Finding the biaxial strain in the (110) plane that gives PbO2 (rutile) a set mean nearest-neighbour distance

Question: at which biaxial strain in the (110) plane does the mean nearest-neighbour distance of PbO2 (rutile) reach 2.157 Å, within 0.001 Å? Answered with SCAN+rVV10 calculations in VASP 6.6.1. Only the settings -0.5, 0, +0.5 and +1 % are open for runs.

Starting at 0 %, the result is 2.154 Å. Current value: too low. It is known that stretching a crystal usually moves its atoms apart. This points to +0.5 % as the next setting, and it gives 2.159 Å. Result of the search: no suitable setting. The neighbouring settings 0 % and +0.5 % give results on either side of 2.157 Å, both outside the tolerance. +0.5 % comes closest, with 2.159 Å. On a straight line between the two results, 2.157 Å is reached at about +0.30 %.